## The maximum zone-centre phonon frequency without LO shift of crystals of space group P-4m2 that contain phosphorus: finding a suitable crystal

In this exercise, the maximum zone-centre phonon frequency without LO shift of 14 crystals of space group P-4m2 that contain phosphorus is calculated candidate by candidate with GFN1-xTB in tblite, until one is found at 395 cm⁻¹ within 10 cm⁻¹.

We begin from the values of mean nearest-neighbour distance found in earlier calculations, which are given for each candidate in the table.

| candidate | mean nearest-neighbour distance (Å) |
|---|---|
| GaInP2 | 2.4621 |
| AlInP2 | 2.4389 |
| Al3AsP2 | 2.3945 |
| In4AsP3 | 2.5888 |
| Al2GaInP4 | 2.4204 |
| InB3P4 | 2.0905 |
| AlIn5P6 | 2.5334 |
| B2AsP | 2.0038 |
| In4SbAsP2 | 2.6219 |
| GaIn3P4 | 2.5225 |
| In3AsP2 | 2.5905 |
| Al4AsP3 | 2.3956 |
| Al4As3P | 2.4008 |
| In6AsP5 | 2.5880 |

The choice is guided by a tendency seen in earlier results for crystals of space group P-4m2 that contain phosphorus: a larger mean nearest-neighbour distance mostly goes with a lower maximum zone-centre phonon frequency without LO shift.

The first candidate is B2AsP. Its maximum zone-centre phonon frequency without LO shift comes out as 743 cm⁻¹. The result exceeds the target. We therefore turn to GaInP2, whose mean nearest-neighbour distance is larger at 2.4621 Å, and obtain 334 cm⁻¹. The last two results suggest, on a straight line, a mean nearest-neighbour distance of about 2.3937 Å. We therefore calculate Al3AsP2, whose mean nearest-neighbour distance of 2.3945 Å is the closest remaining, and obtain 425 cm⁻¹. Joining the last two results by a straight line, we expect the target at a mean nearest-neighbour distance of roughly 2.4168 Å. Among the candidates left, Al2GaInP4 (2.4204 Å) is nearest, and its result is 399 cm⁻¹. This meets the requirement, and the search is complete after four runs.